At which pressure does the lattice parameter c of YAlIn2N4 (I4/mmm) reach 8.847 Å, within 0.004 Å? r2SCAN calculations in the unnamed plane-wave code answer this. You can run the calculation at 0, 2, 4 and 8 GPa, but at no other setting.

The run at 0 GPa comes first and returns 8.883 Å. The value so far is too high. Since pressure usually shortens the lattice parameters, the next setting is 2 GPa, which gives 8.865 Å.

The linear estimate from the last two runs is about 4.0 GPa, so the next run is at 4 GPa, the closest available setting: 8.846 Å. At 4 GPa the result, 8.846 Å, is close enough to 8.847 Å. The search took three runs.